The question here is which of 14 crystals of two elements has a maximum atomic spin moment of 1.506 μB, within 0.080 μB. The maximum atomic spin moment is calculated with WC in Quantum ESPRESSO 7.5, one candidate at a time. From earlier calculations, the density of states near the Fermi level of each candidate is already known. Here they are:

```
candidate   structure  DOS within 0.2 eV of the Fermi level (states/eV per atom)
CoPt             R-3m                                                      1.014
CoNi2       CdI2 type                                                      1.162
FeN         rock salt                                                      1.227
FeCo3      Cu3Au type                                                      1.009
HfV           WC type                                                      1.330
FeNi           P4/mmm                                                      0.624
AlFe3      Cu3Au type                                                      0.527
Ni2Pt       CdI2 type                                                      1.563
FeNi2       CdI2 type                                                      0.861
NiPt           P4/mmm                                                      1.507
VSe         rock salt                                                      1.463
AlFe        CsCl type                                                      1.062
MnNi        CsCl type                                                      0.759
FeCo        CsCl type                                                      0.684
```

What helps here is that, for crystals of two elements, earlier results show a higher density of states near the Fermi level mostly going with a smaller maximum atomic spin moment. I picked candidates on that basis.

The first calculation, for FeCo, gave 2.756 μB.

That is too high, so the next candidate has a higher density of states near the Fermi level: CoNi2, with 1.162 states/eV per atom. It gave 1.760 μB.

The linear estimate from the last two results is a density of states near the Fermi level of about 1.284 states/eV per atom. The remaining candidate nearest to that is HfV, at 1.330 states/eV per atom, and it gave 1.150 μB.

A straight line through the last two results puts the target at a density of states near the Fermi level of about 1.232 states/eV per atom. Of the candidates left, FeN comes nearest, at 1.227 states/eV per atom, and it gave 1.543 μB.

Since that is close enough to 1.506 μB, this crystal is the one the search was meant to find, and the search ends after four runs.